**Finding the biaxial strain in the (0001) plane that gives TaNbC2 (P-6m2) a chosen mean nearest-neighbour distance**

Using PBEsol in GPAW, we look for the biaxial strain in the (0001) plane at which the mean nearest-neighbour distance of TaNbC2 (P-6m2) equals 2.16 Å to within 0.01 Å. Only the settings -0.8, 0, +0.8 and +1.6 % can be computed, and the search is restricted to these values.

At 0 %, the first calculation gives 2.12 Å. The result so far is too low, and stretching a crystal usually moves its atoms apart. On that basis the search continues with +1.6 %, which returns 2.16 Å. This is within the tolerance, so the search ends here.